## Tuning the mean nearest-neighbour distance of CoNiCu2 (P3m1) by biaxial strain in the (0001) plane

The task is to locate the biaxial strain in the (0001) plane for which the mean nearest-neighbour distance of CoNiCu2 (P3m1) equals 2.4151 Å, with a tolerance of 0.0020 Å. All runs use PBEsol in GPAW 26.7.0. Runs can be carried out at -2.4, -1.6, -0.8 and 0 %, and at no other settings.

The search begins at 0 %, where the result is 2.4559 Å. Given that stretching a crystal usually moves its atoms apart, and that the present value is too high, the setting -0.8 % follows. Its result is 2.4439 Å. According to a linear estimate from the last two runs, the target lies at about -2.72 %. A run at the nearest available setting, -2.4 %, gives 2.4165 Å. Since the target of 2.4151 Å is met within the tolerance, the search stops here.

The runs described above are listed below in the order in which they were carried out.

| strain (%) | mean nearest-neighbour distance (Å) |
|---|---|
| 0 | 2.4559 |
| -0.8 | 2.4439 |
| -2.4 | 2.4165 |